We looked for the biaxial strain in the (001) plane at which MnFe2Ni3 (P2/m) has a net spin moment per atom of 1.37 μB, to within 0.01 μB, using LDA in SIESTA. Before these calculations, all structures had already been relaxed with PBEsol. Runs were only possible at -2, -1, 0, +1 and +2 %.

The first run, at -2 %, gave 1.26 μB. After the first run at the end of the range gave too low a value, the only settings left were on one side of it. We ran 0 % next. The result was 1.37 μB. It lay within the tolerance, and the search stopped there.